Using MACE at the MACE-MPA-0 level, I search 13 crystals of space group I4/mmm for a bulk modulus of 53.45 GPa, with a tolerance of 9.00 GPa, calculating one candidate at a time.

I start from the volume per atom values of the candidates, known from earlier calculations and collected in the following table.

| candidate | volume per atom (Å³) |
|---|---|
| Pd8Mo | 15.4 |
| NbNi2Si2 | 12.9 |
| Y2InTl5 | 26.9 |
| AgTeSe2 | 24.0 |
| Ti3Ru2 | 14.9 |
| K2Na2HCl3 | 26.3 |
| Sn3Te2S | 30.2 |
| Zr2MoN3 | 11.7 |
| HfTa3O8 | 10.6 |
| V7Ir | 13.5 |
| PrPd2Sb2 | 23.0 |
| NbAl5Ir2 | 15.0 |
| Hf2Ti2VN5 | 10.5 |

Among crystals of space group I4/mmm, a larger volume per atom has mostly gone with a lower bulk modulus in earlier results, and I rely on this to choose among the candidates. NbNi2Si2 is calculated first and gives 183.34 GPa. Since the value is too high, the next candidate should have a larger volume per atom. I take PrPd2Sb2 (23.0 Å³), which yields 80.26 GPa. From a linear estimate based on the last two results, I expect the target near a volume per atom of 25.6 Å³. The nearest remaining candidate is K2Na2HCl3, at 26.3 Å³, which yields 17.43 GPa. A straight line through the last two results puts the target at a volume per atom of about 24.4 Å³. Of the remaining candidates, AgTeSe2 (24.0 Å³) comes closest and gives 58.23 GPa. I therefore take this crystal as the one I was looking for, since its result meets the target within the tolerance. In total I made four runs.